Suppose we need C (diamond) with a mean nearest-neighbour distance of 1.552 Å, within 0.002 Å. Which biaxial strain in the (001) plane achieves this? Calculations with Tersoff in LAMMPS 22 Jul 2025 will tell. Calculations are available only at the following settings: -2, -1, 0, +1 and +2 %.

To start, we try +2 %, which gives 1.562 Å. Recall that stretching a crystal usually moves its atoms apart. The value so far being too high, the next run takes 0 %, and the result is 1.544 Å. Next, a straight line through the two latest points suggests about +0.9 %. The nearest available choice, +1 %, yields 1.553 Å. With this result inside the tolerance, the search ends after three runs.